The target was a Debye temperature of 542 K, within 9 K, among 9 crystals that contain oxygen. Calculations used WC in Quantum ESPRESSO, one candidate at a time.

The table below records the volume per atom of each candidate, taken from earlier calculations.

| candidate | structure | volume per atom (Å³) |
|---|---|---|
| TiGeO3 | cubic perovskite | 11.4 |
| SrHfO3 | cubic perovskite | 13.9 |
| SiO2 | P3_121 | 12.9 |
| RbAlO2 | Fd-3m | 16.3 |
| CsAlO2 | Fd-3m | 16.8 |
| SrZrO3 | cubic perovskite | 14.1 |
| Au2O | Pn-3m | 17.2 |
| SrSnO3 | cubic perovskite | 13.4 |
| SrTiO3 | cubic perovskite | 11.8 |

Among crystals that contain oxygen, a larger volume per atom had mostly gone with a lower Debye temperature in earlier results. The search used this as a guide, within crystals that contain oxygen only. First, TiGeO3 was calculated. Its Debye temperature came out as 628 K. Too high. A larger volume per atom was sought, and SiO2, at 12.9 Å³, gave 535 K. With this result inside the tolerance, the crystal was identified and no further candidates were examined. The search used two runs.